At which uniaxial strain along z does the band gap of SiC (wurtzite) come to 2.03 eV, within 0.01 eV? We answer this with calculations using PBEsol in the unnamed plane-wave code. We restrict the calculations to the settings 0, +0.6, +1.8 and +2.4 %, since the setup admits no others.

We begin with a run at 0 %. It gives 2.12 eV. With the first setting at the edge of the range and its value too high, the search has only one direction to go. It proceeds to +1.8 %, which gives 2.03 eV. The result meets the target of 2.03 eV within the tolerance, so the search stops here.